This search looked for the biaxial strain in the (001) plane that brought the density of states near the Fermi level of BaSrIrO4 (I4mm) to 0.520 states/eV per atom, with a tolerance of 0.004 states/eV per atom, using PBEsol in the unnamed plane-wave code. Only the settings -2.4, -1.2, 0, +1.2 and +2.4 % were available for the runs.

Starting at -1.2 %, the calculated value was 0.502 states/eV per atom.

The value was below the target. Since one run gave no direction, a second run followed at -2.4 %, giving 0.492 states/eV per atom.

A linear estimate from the last two runs put the target at about +1.0 %, so the next run was made at the nearest available setting, +1.2 %. It gave 0.546 states/eV per atom.

The last two runs, joined by a straight line, pointed to about -0.5 %. At 0 %, the closest available setting, the result was 0.520 states/eV per atom.

This value was accepted as within the tolerance, which ended the search.